Exercise: at which pressure does the lattice parameter c of WMoO6 (P4/mmm) reach 7.6353 Å, within 0.0060 Å? Calculations with MACE-MPA-0 in MACE 0.3.16 answer this. We may compute the crystal at 0, 2.5, 5 and 7.5 GPa and at no other setting.

Start at 0 GPa: the result is 7.7129 Å. So far the result is too high, and pressure usually shortens the lattice parameters. This points to 5 GPa, which gives 7.6514 Å.

Still short of the target in the right direction, we move further to 7.5 GPa. It yields 7.6228 Å. Result: no setting found. The neighbours 5 GPa and 7.5 GPa bracket 7.6353 Å, both outside the tolerance, and 7.5 GPa comes closer, at 7.6228 Å. Interpolating linearly, 7.6353 Å would be reached at about 6.4 GPa.